Target: a Young's modulus of 94 GPa ± 1 GPa, sought among 11 crystals of three elements. Each candidate is a separate Stillinger-Weber calculation in LAMMPS 22 Jul 2025. Values of volume per atom from earlier calculations are listed for every candidate below.

```
candidate  structure  volume per atom (Å³)
CdHgS2        Pmn2_1                 24.98
Cd4HgS5         P3m1                 24.89
Hg2SeS            Cc                 26.58
Hg2SeS        Pmn2_1                 26.57
Zn3HgTe4          Cm                 29.62
Hg2SeS          P3m1                 26.57
Hg4TeS3        P-43m                 27.05
Hg3Se2S        I-4m2                 27.09
ZnHgSe2       Pna2_1                 25.33
Hg4TeS3        P-4m2                 26.99
Cd6TeSe5          Cm                 28.66
```

Among crystals of three elements, a larger volume per atom has mostly gone with a lower Young's modulus in earlier results. The search used this as a guide.

First candidate: ZnHgSe2, 60 GPa.

With the result too low, the next choice is Cd4HgS5, which has a smaller volume per atom (24.89 Å³). The calculation gives 94 GPa.

The search ends with this crystal, whose result is within the tolerance.